Finding a crystal with a given ionisation energy among films with (11-20) faces

This record follows a search through 11 films with (11-20) faces for an ionisation energy of 4.7 eV, within 0.1 eV. Each candidate is calculated in turn with PBEsol, using VASP.

Earlier calculations give the band gap for every candidate, as shown in the following table.

| candidate | crystal structure | film | band gap (eV) |
|---|---|---|---|
| Cd2PCl(11-20) | P3m1 | 6.5 Å | 1.170 |
| Al3Ga2Sb5(11-20) | R3m | 4.3 Å | 1.241 |
| SnGeSiC(11-20) | P3m1 | 7.4 Å | 0.268 |
| BeSiP2(11-20) | R3m | 7.2 Å | 0.443 |
| VInC2(11-20) | R3m | 8.5 Å | 0.160 |
| Mg2ZnCdO4(11-20) | R-3m | 6.1 Å | 0.641 |
| Zn3Hg2TeS4(11-20) | – | 8 Å, Te at the surface | 1.516 |
| GaN(11-20) | R-3m | 9.4 Å | 0.549 |
| ZnGeO3(11-20) | R-3 | 5.0 Å | 2.055 |
| MgZnCdO3(11-20) | P3m1 | 6.6 Å | 1.373 |
| Si2Ge2SnC(11-20) | P3m1 | 3.8 Å | 0.564 |

Among films with (11-20) faces, a larger band gap has mostly gone with a higher ionisation energy in earlier results. We use this to pick the next candidate.

First we calculate Si2Ge2SnC(11-20), which gives 4.9 eV. Since the result exceeds the target, the next choice is BeSiP2(11-20), whose band gap of 0.443 eV is smaller. It yields 5.5 eV. The rule of thumb fails for BeSiP2(11-20), whose result lies further from the target. So the band gap is not the only thing that counts. We continue the search. Since the result exceeds the target, the next choice is VInC2(11-20), whose band gap of 0.160 eV is smaller. It yields 4.1 eV. From a linear estimate based on the last two results, the target should lie at a band gap of roughly 0.281 eV. We take SnGeSiC(11-20), whose band gap of 0.268 eV is nearest, and get 4.6 eV. That matches the target of 4.7 eV, so this crystal is the one sought.